## Selecting from crystals of space group I4_1/amd by volume per atom

The question is which of 11 crystals of space group I4_1/amd has a volume per atom of 15.3 Å³, within 0.5 Å³. The volume per atom is calculated for one candidate at a time with PBE in the unnamed plane-wave code. Values of mean atomic mass, already available for each candidate, are as follows.

| candidate | mean atomic mass (u) |
|---|---|
| KC4 | 17 |
| V | 51 |
| Cd | 112 |
| NbP | 62 |
| Ge2N | 53 |
| La2O | 98 |
| Be2Au | 72 |
| ZnRe2 | 146 |
| AlRu2 | 76 |
| BeTe2 | 88 |
| AlH3 | 8 |

For crystals of space group I4_1/amd, the volume per atom is mostly larger where the mean atomic mass is higher, according to earlier results. This relation informs the selection.

Beginning with Be2Au, the calculation yields a volume per atom of 12.6 Å³. Since the value falls short of the target, the next candidate should have a higher mean atomic mass. The calculation for La2O, whose mean atomic mass is 98 u, gives 24.4 Å³. On a linear estimate from the last two results, the target corresponds to a mean atomic mass of about 78 u. The nearest remaining candidate is AlRu2, with 76 u. It gives 15.2 Å³. This lies within the tolerance, and the crystal is accordingly the one being looked for.